**Matching a prescribed minimum direct gap within a set of crystals that contain sodium**

We seek, among 10 crystals that contain sodium, a crystal whose minimum direct gap equals 3.647 eV to within 0.100 eV. Each candidate is computed in turn with rSCAN in GPAW 26.7.0.

Earlier calculations give the formation energy of each candidate, as listed below.

```
candidate             formation energy (eV/atom)
Na3SbS4 (I-43m)                           -0.947
NaBr (rock salt)                          -1.885
NaLi7O4 (P-43m)                           -1.816
NaScF4 (R-3m)                             -3.829
NaH (rock salt)                           -0.278
NaLiS (half-Heusler)                      -1.322
NaAgIBr (R3m)                             -1.079
Na2GeS3 (Cmc2_1)                          -0.987
NaCl (rock salt)                          -2.081
NaAgBrCl (R3m)                            -1.270
```

Guided by earlier results for crystals that contain sodium, in which a higher formation energy mostly accompanies a smaller minimum direct gap, the search picks candidates accordingly.

Starting with NaAgBrCl yields 2.933 eV. A lower formation energy is needed, and NaLi7O4 (-1.816 eV/atom) is calculated next, returning 5.180 eV. From a straight line through the two latest points, the target lies near a formation energy of -1.443 eV/atom. We calculate NaLiS, at -1.322 eV/atom, and obtain 3.666 eV. With this, the crystal sought is found after three runs.